Which pressure gives MgB2 (P6/mmm) the c-axis Drude plasma energy we want?

Here the task is to tune the pressure until the c-axis Drude plasma energy of MgB2 (P6/mmm) is 7.44 eV, within 0.04 eV. The runs are done with r2SCAN in the unnamed code. The available runs cover 0, 5, 10 and 20 GPa, and no other settings.

We start at 0 GPa and get 6.73 eV. Our first run sat at the end of the range of settings, and its value came out too low. Only settings on one side remain, so we try 5 GPa next, which gives 6.91 eV.

Drawing a straight line through the last two results, we expect the target at about 19.7 GPa. We run at the closest available setting, 20 GPa, and get 7.47 eV. That is close enough to the target of 7.44 eV, and we stop after three runs.